Picking one of the crystals that contain arsenic by its formation energy

Question: which of these 12 crystals that contain arsenic reaches a formation energy of -1.93 eV/atom, within 0.06 eV/atom? We answer it with PBE+U in VASP, one candidate per run. For every candidate, the mean atomic mass is known in advance. Here it is.

```
candidate               mean atomic mass (u)
Eu2ZnAs2 (P6_3mc)                      103.8
Ni2AsP2O10 (P2_1/m)                     27.6
EuCo5As3 (Cmcm)                         74.6
Mg2FeAs2O8 (P2_1/c)                     29.4
CrAsO4F (Pnma)                          30.0
NiAgAsO4 (Cmcm)                         43.6
VNi2As2O8 (P2_1/c)                      34.3
Gd2Mn12As7 (P-6)                        71.3
GdOs2As2 (P4/nmm)                      137.5
GdCo6Ni3As5 (P6_3/mmc)                  70.8
LiCoAs2O7 (C2)                          29.8
GdFe4As12 (Im-3)                        75.3
```

Among crystals that contain arsenic, the formation energy is mostly higher where the mean atomic mass is higher. This is known from earlier results. We choose candidates with it in mind.

Candidate 1 is VNi2As2O8. We get a formation energy of -1.68 eV/atom. This is too high. So we pick a crystal with a lower mean atomic mass: Mg2FeAs2O8, with 29.4 u. It gives -2.21 eV/atom. The result is too low, so we go to a higher mean atomic mass. The next candidate is CrAsO4F (mean atomic mass 30.0 u). We get -1.90 eV/atom. The search ends here, after three runs. This is the crystal we looked for.